The following question is considered: at which biaxial strain in its plane is a band gap of 1.6 eV obtained for HfSe2 (single layer), within 0.1 eV? It is answered by calculations with GLLB-SC in GPAW. All calculations were performed on structures that had been relaxed with PBEsol beforehand. The settings open to calculation are restricted to 0, +1, +2 and +4 %.

The starting point is 0 %, for which 1.2 eV is found. The first run was made at the outermost setting available, and the value it gave lies below the target. Only settings on one side therefore remain, and the next run is made at +1 %, which gives 1.4 eV. A linear estimate from the last two runs places the target at about +2.0 %. The run is therefore made at +2 %, the nearest available setting, and yields 1.6 eV. This is within the tolerance, and the search ends.